The question is which of 10 sheets that contain tellurium reaches a minimum direct gap of 1.6 eV within 0.1 eV. Each candidate gets its own PBE+D3(BJ) calculation in GPAW. The mean nearest-neighbour distance of each candidate is known from earlier calculations:

```
candidate	form	mean nearest-neighbour distance (Å)
Sb4Te5Se	single layer	2.986
GaInTeSe	turned 180°, Te over In	2.643
PtTeSe	parallel, Te over Se	2.595
W3TeS5	single layer	2.444
Ga5InTe6	single layer	2.591
Hf3Te2SeS3	single layer	2.633
Al2TeSe	3 layers	2.549
MoTeSe	parallel, Se over a hollow	2.596
Ga4TeSe3	single layer	2.491
ZrTeSe	2 layers	2.748
```

I rely on a trend seen in earlier results for sheets that contain tellurium: those with a larger mean nearest-neighbour distance mostly have a smaller minimum direct gap. For Hf3Te2SeS3, the first candidate, I get 1.0 eV. The result is too low. Next is W3TeS5, whose mean nearest-neighbour distance is smaller at 2.444 Å, and it gives 1.8 eV. The last two results define a straight line that reaches the target at a mean nearest-neighbour distance of about 2.491 Å. Of the candidates not yet calculated, Ga4TeSe3 (2.491 Å) is closest, and its result is 1.6 eV. This is the crystal I was looking for.